Target: an ionisation energy of 7.484 eV, with a tolerance of 0.200 eV. Candidates: 13 films with (100) faces. Each is calculated in turn with LDA in Quantum ESPRESSO. All structures used here come from a prior relaxation with PBE.

We start from the band gap of each candidate, known from earlier calculations:

```
candidate      crystal structure                    film  band gap (eV)
LaSbTe(100)               P4/nmm                   8.8 Å           0.18
LiBeAs(100)               P4/nmm                   7.5 Å           1.26
GaIn2Sb3(100)              I-4m2                   9.2 Å           0.40
CaTa2O6(100)            P4_2/mnm                   9.8 Å           2.88
PdPtS2(100)                    –   9 Å, S at the surface           0.15
Mg2ClF3(100)                   –  9 Å, Cl at the surface           2.98
GaPO4(100)                   I-4                  10.0 Å           3.01
Al2CO(100)                  Ima2                   7.9 Å           0.27
Al2GaP2N(100)              I-4m2                   7.3 Å           0.77
Sc2GeTe4(100)              I-4m2                   8.9 Å           0.57
Al2BN3(100)               Cmc2_1                   8.9 Å           2.76
Si2CN4(100)                 Aea2                  13.8 Å           3.65
MgF2(100)                      –   9 Å, F at the surface           6.14
```

For films with (100) faces, earlier results show that the ionisation energy is mostly higher where the band gap is larger. We let this guide the search. Candidate one: LaSbTe(100). Result: 4.681 eV. Because the result is too low, GaPO4(100) is calculated next. Its band gap of 3.01 eV is larger, and it yields 8.707 eV. Following a straight line through the last two points, we look for a band gap near 2.15 eV. That leads to Al2BN3(100) (2.76 eV), with a result of 5.230 eV. The result is below the target, which points to a crystal with a larger band gap. For Mg2ClF3(100), with a band gap of 2.98 eV, the value obtained is 7.417 eV. That matches the target within the tolerance. This crystal is the one we were looking for.